At which biaxial strain in the (0001) plane does the mean nearest-neighbour distance of Al3AsPN (P3m1) reach 2.165 Å, within 0.001 Å? Calculations with PBEsol in VASP 6.6.1 are used to answer this. Calculations are available at -1, 0, +1 and +2 % and at no other settings.

Starting at 0 % gives a value of 2.149 Å.
It is known that stretching a crystal usually moves its atoms apart. Given a value that is too low, the search turns to +1 %, where the result is 2.157 Å.
A linear estimate from the last two results puts the target near +2.0 %. The closest setting that can be used is +2 %, where the result is 2.165 Å.
With this result inside the tolerance, the search stops here, having taken three runs.